What we want is the biaxial strain in the (0001) plane at which SrCa2F6 (P-3m1) has a band gap of 7.30 eV, give or take 0.01 eV. To find it, we run PBE+D3(BJ) calculations in VASP. One thing to keep in mind is that the structures were relaxed beforehand with a different method, PBEsol. Our options for the calculation are -3.6, -2.4, -1.2 and 0 %. Any answer has to be one of these.

Our first run is at -3.6 %, and it returns 7.36 eV.

Look at where we started: an end of the range, and the value was already too high. Only one direction is left, so we go to -1.2 %, which gives 7.22 eV.

Put a straight line through the last two results and it crosses the target around -2.6 %. The closest setting on offer is -2.4 %, which gives 7.29 eV.

So we are within the tolerance of the target and can stop here.

All the runs just described are collected below, in the order they were carried out.

| strain (%) | band gap (eV) |
|---|---|
| -3.6 | 7.36 |
| -1.2 | 7.22 |
| -2.4 | 7.29 |